Using PBEsol in VASP, we look through 10 crystals of space group P4/mmm that contain oxygen one by one for an electronic permittivity of 5.5, within 0.1.

From previous calculations, the minimum direct gap of each candidate is as follows.

| candidate | minimum direct gap (eV) |
|---|---|
| RbScHf2O6 | 1.8 |
| Na2TaNbO6 | 2.0 |
| CsKNb2O6 | 1.5 |
| Sc2BiBrO4 | 2.4 |
| CsNaNb2O6 | 1.5 |
| CaZrSeO2 | 2.4 |
| LuYAl2O6 | 3.5 |
| BaZrAl2O6 | 2.1 |
| CsLiNb2O6 | 1.5 |
| ZrHfO4 | 3.4 |

Among crystals of space group P4/mmm that contain oxygen, a larger minimum direct gap has mostly gone with a lower electronic permittivity in earlier results. We use this to choose the next candidate.

For CsKNb2O6, the first candidate, the calculated electronic permittivity is 7.1.

This is above the target, so we move to a crystal with a larger minimum direct gap, namely Sc2BiBrO4 (2.4 eV), which gives 4.6.

The last two results, taken on a straight line, reach the target at a minimum direct gap of approximately 2.1 eV. The candidate closest to this value is BaZrAl2O6 (2.1 eV), for which the result is 5.6.

This is the crystal we were looking for, so the search ends here.